# Finding the pressure that gives BaSrZrHfO6 (Pmmm) a wanted density

We want the density of BaSrZrHfO6 (Pmmm) to come to 7.12 g/cm³, within 0.02 g/cm³, by changing the pressure. Calculations with SevenNet-l3i5+D3(BJ) in SevenNet 0.13.0 show when it does. The choice is limited to 0, 2.5, 5, 7.5 and 10 GPa, the only settings at which runs can be made.

Start with 2.5 GPa: the result is 6.84 g/cm³. The current value is too low. Since pressure raises the density, we choose 7.5 GPa, and the result is 7.03 g/cm³.

Draw a straight line through the last two results: it hits the target near 9.9 GPa. The nearest setting we can use is 10 GPa, and it gives 7.12 g/cm³. This meets the target within the tolerance, and the search ends.

The runs described above appear below in the same order as they were made.

```json
[
  {"pressure (GPa)": 2.5, "density (g/cm³)": 6.84},
  {"pressure (GPa)": 7.5, "density (g/cm³)": 7.03},
  {"pressure (GPa)": 10, "density (g/cm³)": 7.12}
]
```